**Selecting from crystals of two elements by elastic constant C11**

Which of 15 crystals of two elements has an elastic constant C11 of 211.14 GPa, within 10.00 GPa? The elastic constant C11 is calculated for one candidate at a time with PBEsol+D3(BJ) in SIESTA.

Known values of volume per atom, from earlier calculations, are collected in the table below for all candidates.

\begin{tabular}{lrr}
\hline
candidate & structure & volume per atom (Å³) \\
\hline
InSb & zinc blende & 34.007 \\
ZnTe & wurtzite & 27.842 \\
Cu2O & Pn-3m & 12.303 \\
GeO2 & rutile & 9.556 \\
CdTe & wurtzite & 33.226 \\
InSe & R3m & 28.241 \\
HgTe & wurtzite & 33.779 \\
InAs & zinc blende & 27.908 \\
GaN & wurtzite & 11.316 \\
CaF2 & fluorite & 12.961 \\
SiC & P6\_3mc & 10.308 \\
GeC & wurtzite & 11.889 \\
MgSe & zinc blende & 25.909 \\
GaP & wurtzite & 19.974 \\
SrO & rock salt & 16.490 \\
\hline
\end{tabular}

Guiding the choice is a trend seen in earlier results for crystals of two elements: a larger volume per atom mostly goes with a lower elastic constant C11. A first calculation, for HgTe, yields an elastic constant C11 of 66.92 GPa. The next candidate, MgSe, has a smaller volume per atom (25.909 Å³), as the last result was too low. It gives 62.05 GPa. For MgSe, the value moved the wrong way despite the volume per atom, which shows that the volume per atom does not decide everything. The search continues from here. For SrO, chosen for its smaller volume per atom of 16.490 Å³ after a result that was too low, the calculation gives 212.83 GPa. The target of 211.14 GPa is met within the tolerance by this crystal, and no further candidates are needed.